Crystals that contain rhenium selected by density of states near the Fermi level

This section identifies which of 14 crystals that contain rhenium has a density of states near the Fermi level of 0.93 states/eV per atom, within 0.03 states/eV per atom. The density of states near the Fermi level is calculated for one candidate at a time with LDA (VWN) in FLEUR. Before these calculations, the structures had been relaxed using PBEsol.

The following table gives the known mean atomic mass of every candidate.

| candidate | structure | mean atomic mass (u) |
|---|---|---|
| FeReS4 | P2/m | 61.72 |
| CrReS4 | P2/m | 61.07 |
| Zn2AuRe | P4/mmm | 128.49 |
| RuRe | R-3m | 143.64 |
| ReWO6 | P4/mmm | 58.26 |
| MnReS4 | P2/m | 61.56 |
| RuRe | P3m1 | 143.64 |
| Nb2VRe | P2/m | 105.74 |
| Ca2TiReO6 | Fm-3m | 41.02 |
| Re3Ge | Pm-3n | 157.81 |
| NbRe3 | P4/mmm | 162.88 |
| NiReBi | half-Heusler | 151.29 |
| Re5Mo3 | P4/mmm | 152.36 |
| ZnReS4 | P2/m | 63.31 |

Among crystals that contain rhenium, a higher mean atomic mass has in earlier results mostly gone together with a higher density of states near the Fermi level, and the selection follows this relation.

Calculated first, CrReS4 has a density of states near the Fermi level of 0.37 states/eV per atom.

This is too low, so a crystal with a higher mean atomic mass is taken next: Zn2AuRe, whose mean atomic mass is 128.49 u. It gives 0.57 states/eV per atom.

A result below the target calls for a crystal with a higher mean atomic mass. The next candidate, NbRe3 (162.88 u), gives 0.90 states/eV per atom.

This crystal is therefore the one sought, and the search ends.